Screening crystals that contain sodium by density

Which of 10 crystals that contain sodium comes to a density of 1.7 g/cm³, within 0.3 g/cm³, is found by calculating the candidates one after another with PBE in the unnamed plane-wave code. To guide the choice, the table below gives the mean atomic mass of each candidate, which is known in advance.

| candidate | structure | mean atomic mass (u) |
|---|---|---|
| NaOs2 | P-3m1 | 134.5 |
| Na3YbGeSe | R3m | 65.6 |
| Na2Ru | Cmmm | 49.0 |
| NaW | Pmma | 103.4 |
| Na2Hf2Cd | I4/mmm | 103.1 |
| NaH3 | P6_3/mmc | 6.5 |
| NaRu3 | P6/mmm | 81.5 |
| Na3I2 | R-3c | 64.6 |
| Na2GaCl3 | Immm | 37.0 |
| NaTi2 | P4/nmm | 39.6 |

Previous results for crystals that contain sodium point to a pattern. Those with a higher mean atomic mass tend to have a higher density, and this pattern steers the search.

The first candidate is NaTi2, whose density comes out at 2.8 g/cm³. The result is above the target. Turning to a crystal with a lower mean atomic mass, we pick Na2GaCl3 (37.0 u) and get 2.5 g/cm³. This is too high, so the next candidate should have a lower mean atomic mass: NaH3, with 6.5 u. It gives 1.2 g/cm³. That is where the search ends without a match. Judging by the results so far and the rule that guided the search, the crystal we are after should have a mean atomic mass between 6.5 u and 37.0 u, yet none of the candidates not yet tried falls in that range. The closest result, 1.2 g/cm³, came from NaH3.